Selection from crystals that contain hafnium for a given elastic constant C11

Goal: among 13 crystals that contain hafnium, one with an elastic constant C11 of 163.40 GPa, within 10.00 GPa. Candidates run one by one with PET-OMAD-S in UPET. From earlier calculations, the candidates have the following formation energies.

| candidate | formation energy (eV/atom) |
|---|---|
| HfTaVN3 (P3m1) | -1.382 |
| HfInIrRu (F-43m) | -0.578 |
| Hf5CN4 (I4/m) | -1.798 |
| Sc3Hf (P-6m2) | 0.004 |
| HfInCu2 (Heusler) | -0.203 |
| HfNb3N4 (Pm-3m) | -1.368 |
| ZrHf3CN3 (R3m) | -1.758 |
| HfSn5N8 (F-43m) | -0.221 |
| Hf2Ti2VN5 (R-3m) | -1.762 |
| HfTaN2 (P-6m2) | -1.605 |
| Zr3HfN4 (P-6m2) | -1.932 |
| Hf2MoN3 (P-3m1) | -1.389 |
| ZrHf3N4 (P4/mmm) | -1.947 |

The choice is guided by earlier results for crystals that contain hafnium: where the formation energy is higher, the elastic constant C11 is mostly lower. Start with Hf2Ti2VN5. Its elastic constant C11 is 450.09 GPa. To bring the result down, HfSn5N8 was tried, having a higher formation energy of -0.221 eV/atom. It gives 287.03 GPa. The result is too high, so Sc3Hf follows, its formation energy higher at 0.004 eV/atom. Result 98.17 GPa. By a straight line through the last two points, the target lies near -0.074 eV/atom in formation energy. HfInCu2 (-0.203 eV/atom) is nearest and gives 163.21 GPa. This crystal meets the target of 163.40 GPa within tolerance. Search ends.